The question addressed here is what pressure gives CdHgSeS (R3m) a lattice parameter a of 4.1795 Å, to within 0.0040 Å. Each step is a calculation with PBEsol, carried out in GPAW 26.7.0. The available settings are limited to 0, 1, 2 and 4 GPa.

The search begins at 1 GPa, which yields 4.2035 Å. The current value is too high, and pressure usually shortens the lattice parameters. The search therefore continued with 4 GPa, which produced 4.1406 Å. On a straight-line estimate the target falls at about 2.1 GPa, so the next run is at the nearest setting, 2 GPa. It gives 4.1810 Å. The value is accepted, being within the tolerance, and the search ends.